At which thickness of a film with (110) faces does the mean nearest-neighbour distance of K2PtCl6 (Fm-3m) equal 2.529 Å, within 0.002 Å? The question is answered by PBEsol calculations in VASP. Calculations can be carried out only at the following settings: 3.4, 6.9, 10.3 and 13.7 Å.

Starting at 6.9 Å, the calculation gives 2.509 Å. This value is too low, and a single run does not show which way to go. A second run is therefore made at 3.4 Å, giving 2.498 Å. The next run reverses direction, to 13.7 Å, as the last step moved away from the target. It gives 2.530 Å. This satisfies the tolerance. In total the search comprised three runs.